For Fe2Si (P-3m1), the biaxial strain in the (0001) plane is sought at which the minimum optical phonon frequency equals 149.4 cm⁻¹ to within 0.7 cm⁻¹. The calculations use SevenNet-l3i5 in SevenNet. Only the settings -0.5, 0, +0.5 and +1 % are available for runs.

A first run is made at +1 %. It gives 145.1 cm⁻¹. Since the first run was made at an extreme setting and returned a value that was too low, the search can continue in one direction only. The next run used +0.5 % and gave 149.5 cm⁻¹. This agrees with the target of 149.4 cm⁻¹ within the tolerance. The search stops.